Screening single layers for a chosen minimum direct gap

Among 15 single layers, find one with a minimum direct gap of 1.08 eV (tolerance 0.05 eV). Calculations: r2SCAN+D3(BJ) in the unnamed code, one candidate per run.

Here are the candidates with their mean nearest-neighbour distance, taken from earlier calculations:

```
candidate     mean nearest-neighbour distance (Å)
SbS2                                         2.29
ZnSnSe2                                      2.55
Ga3In3Te4Se2                                 2.61
Ga3InSe4                                     2.47
BiSe2                                        2.58
SiTe2                                        2.51
GaIn2Se3                                     2.51
GaIn5Se6                                     2.59
InBiTe3                                      3.00
AgNO2                                        1.46
Bi2S2O                                       2.49
Al2GaTe3                                     2.57
Sb6Te4Se4S                                   2.89
YSiTe3                                       2.59
BiSb5Te9                                     3.02
```

Going by past results for single layers, those with a larger mean nearest-neighbour distance mostly show a smaller minimum direct gap, and the candidate is chosen accordingly. I started with SbS2. Its minimum direct gap comes out as 1.85 eV. Too high. A larger mean nearest-neighbour distance should help, so Sb6Te4Se4S (2.89 Å) comes next and yields 1.10 eV. That is the one, so no further candidates need to be checked.